**A worked example: screening crystals of space group P4/mmm that contain oxygen by density**

The task is to pick, from 9 crystals of space group P4/mmm that contain oxygen, a crystal whose density is 5.048 g/cm³, give or take 0.060 g/cm³. Each candidate is calculated in turn with PBE, using SIESTA 5.4.2.

The table below lists the mean atomic mass of each candidate, which is already known:

| candidate | mean atomic mass (u) |
|---|---|
| MgZnO2 | 30.42 |
| Ca2Cd2SO3 | 48.13 |
| Ca2ZrSnO6 | 38.61 |
| MoSeO2 | 51.73 |
| BaSn2PbO6 | 67.79 |
| BaSrZrSnO6 | 53.09 |
| WMoO6 | 46.97 |
| Sr3HfMn2O9 | 46.35 |
| Sr2NbPbO6 | 57.13 |

Let us use what is already known about crystals of space group P4/mmm that contain oxygen. For these crystals, earlier results show that a higher mean atomic mass mostly comes with a higher density, and this helps us decide which candidate to try.

The first candidate is Sr2NbPbO6. Its density comes out as 6.166 g/cm³.

Since the value exceeds the target, the next candidate should have a lower mean atomic mass. The calculation for Sr3HfMn2O9, whose mean atomic mass is 46.35 u, gives 6.162 g/cm³.

To bring the value down, a crystal with a lower mean atomic mass is needed. MgZnO2, with a mean atomic mass of 30.42 u, gives 5.073 g/cm³.

We can stop here: this crystal meets the target of 5.048 g/cm³.